**Nb4VN5 (I4/mmm): setting the mean nearest-neighbour distance by means of biaxial strain in the (100) plane**

The aim is to find the biaxial strain in the (100) plane at which the mean nearest-neighbour distance of Nb4VN5 (I4/mmm) reaches 2.125 Å, within 0.001 Å. This is determined by calculations with PBEsol in the unnamed plane-wave code. Calculations are available only at the following settings: 0, +1, +2 and +3 %.

Starting at +2 %, the value obtained is 2.139 Å. At this stage the result is too high. It is known that stretching a crystal usually moves its atoms apart. The search therefore moves to 0 %, where the calculated value is 2.125 Å. This is sufficiently close to 2.125 Å, and the search concludes at this point.